This memo describes a search for the strain along [010] under uniaxial stress at which WMo (Imma) has a transverse strain of 0.76 %, within 0.07 %. Each run is a calculation with PET-MAD-S 1.6 in UPET. Calculations can be run only at the following settings: -2.4, -1.2, +1.2 and +2.4 %.

The first run, at -1.2 %, gives 0.36 %. With the result too low, the choice of the next setting follows from the fact that a crystal that is stretched in one direction usually shrinks across it. Running -2.4 % gives 0.75 %. The value falls within the tolerance of the target, which completes the search in two runs.